At which pressure does the mean nearest-neighbour distance of SrF2 (fluorite) come to 2.4409 Å, within 0.0070 Å? I tried to answer this with PBEsol calculations in Quantum ESPRESSO 7.5. I could only run the calculations at 0, 5, 10, 15 and 20 GPa, so the answer has to come from those settings.

My first run, at 0 GPa, gives 2.4902 Å.

So far the value was too high. It is well established that pressure usually brings the atoms closer together, so the next setting to try was 5 GPa, and it gave 2.4413 Å.

This falls within the tolerance, and I stopped there.